At which share of As replaced by P does the lattice parameter c of Ga2SbAs (P3m1) come to 6.917 Å, within 0.006 Å? This is found out here by a series of calculations with PBE, carried out in SIESTA. It should be kept in mind that runs are possible at 0, 33.3, 66.7 and 100 % and at no other settings.

The first run is made at 33.3 %, and a value of 6.957 Å is obtained. Since the value is too high and the right direction is not yet known, a second run is made at 0 %. This gives 7.004 Å. By a linear estimate through the last two points, about 62 % would be needed. The run is therefore made at 66.7 %, the nearest available setting, and gives 6.913 Å. The target is therefore met within the tolerance, and the search ends here after three runs.